The task is to identify which of 9 films with (001) faces that contain iodine has a minimum direct gap of 2.5 eV within 0.1 eV. Candidates are calculated one after another with PBE, using VASP 6.6.1.

For each candidate, the mean nearest-neighbour distance has been obtained in earlier calculations. These values are collected in the table below.

```
candidate     crystal structure                     film  mean nearest-neighbour distance (Å)
Rb2KI3(001)                   –  11 Å, Rb at the surface                                 3.59
Hg2As3I(001)               C2/c                    4.2 Å                                 2.60
KIO4(001)                I4_1/a                    9.7 Å                                 1.98
SrLaI4(001)                C2/c                    6.2 Å                                 3.24
Zn2As3I(001)               C2/c                    3.9 Å                                 2.57
KNa2I3(001)                   –  11 Å, Na at the surface                                 3.33
TlI(001)              rock salt                   14.2 Å                                 3.41
Cs2KI3(001)                   –  11 Å, Cs at the surface                                 3.60
KI(001)               rock salt                    7.2 Å                                 3.54
```

Among films with (001) faces that contain iodine, earlier results indicate that the minimum direct gap is mostly larger where the mean nearest-neighbour distance is larger. This trend was used in selecting candidates.

The search is started with Zn2As3I(001), which gives 1.4 eV. As the value falls short of the target, a candidate with a larger mean nearest-neighbour distance is chosen, namely SrLaI4(001) (3.24 Å), which yields 0.4 eV. The result for SrLaI4(001) departs from the target despite the rule of thumb. Since the mean nearest-neighbour distance is evidently not all that matters, the search is continued with the remaining candidates. With the result below the target, Cs2KI3(001) is selected next for its larger mean nearest-neighbour distance of 3.60 Å. This yields 3.8 eV. A straight line through the last two results places the target at a mean nearest-neighbour distance of about 3.46 Å. Of the remaining candidates, TlI(001) (3.41 Å) comes closest and gives 2.5 eV. This is within the tolerance of the target, 2.5 eV, and this crystal is therefore identified as the one sought. The search ended after four runs.